Question: at which share of Ta replaced by Zr does the density of TaC (rock salt) reach 9.4 g/cm³, within 0.4 g/cm³? Answered by calculations with PBEsol in GPAW 26.7.0. The admissible settings are 0, 33.3, 66.7 and 100 %, and no others.

At 100 %, the first run gives 6.8 g/cm³.

Since the first run already sat at an end of the range and came out too low, every remaining candidate lies on one side of it. Next: 66.7 %. Result: 9.2 g/cm³. This is close enough to the target, and the search ends here after two runs.